The search covers 11 crystals of two elements. Sought: a basal-plane Drude plasma energy of 2.53 eV within 0.20 eV, calculated with PBEsol in VASP, one candidate per run.

Known Fermi velocity per candidate, taken from previous calculations:

```
candidate  structure  mean Fermi velocity (×10⁵ m/s)
ZrAs       NiAs type                             4.2
Cu3Pt          P-6m2                             8.4
TaRe          P4/nmm                             3.9
PtTe         WC type                             5.2
Ti2S       CdI2 type                             2.2
PtRu2      CdI2 type                             5.2
MgZr3         I4/mmm                             2.6
Co3Cu         P4/mmm                             2.8
NiRu2         I4/mmm                             3.8
AlRh       NiAs type                             5.1
Ag3Pt         I4/mmm                             9.0
```

For crystals of two elements, Fermi velocity and basal-plane Drude plasma energy have mostly risen together in earlier results: a higher Fermi velocity, a higher basal-plane Drude plasma energy. Candidates are picked accordingly.

The first candidate, AlRh, gives 5.94 eV.

Since the value is above the target, MgZr3 follows, with its lower Fermi velocity of 2.6 ×10⁵ m/s. It gives 2.58 eV.

That matches the target within tolerance. The search ends with this crystal.